Searching oxygen-doped crystals that contain arsenic for a wanted change in volume per atom

We have 9 oxygen-doped crystals that contain arsenic. We want one with a change in volume per atom of -4.118 %, give or take 0.200 %. Each candidate is calculated separately with r2SCAN in the unnamed plane-wave code. First, the known values. Earlier calculations give each candidate's distance to the site's neighbours, as listed here.

| candidate | crystal structure | defect | mean distance to neighbours (Å) |
|---|---|---|---|
| Al3B2AsP4 | R3m | O-doped, cell of 40 atoms | 2.26 |
| AlGaInAsP2 | Cm | O-doped, cell of 36 atoms | 2.33 |
| In2AsN | R3m | O-doped, −2% biaxial strain in the (0001) plane, cell of 28 atoms | 2.34 |
| Al3BAs4 | P3m1 | O-doped, cell of 32 atoms | 2.07 |
| Ga5AsP2N2 | R3m | O-doped, cell of 30 atoms | 2.31 |
| TaNb3AsP3 | Cm | O-doped, cell of 24 atoms | 2.44 |
| Ge3As4 | P31c | O-doped, cell of 28 atoms | 2.02 |
| In7As4P3 | R3 | O-doped, cell of 28 atoms | 2.30 |
| In4As2PN | Cm | O-doped, cell of 32 atoms | 2.53 |

Earlier results for oxygen-doped crystals that contain arsenic show a trend. Those with a larger distance to the site's neighbours mostly have a larger change in volume per atom. We use this to guide the choice. We calculate O-doped AlGaInAsP2 first and get -1.550 %. Above target. We go to O-doped Al3BAs4, with its smaller distance to the site's neighbours of 2.07 Å, and get -4.250 %. That is close enough to the target. This crystal is the one, and it took two runs to find.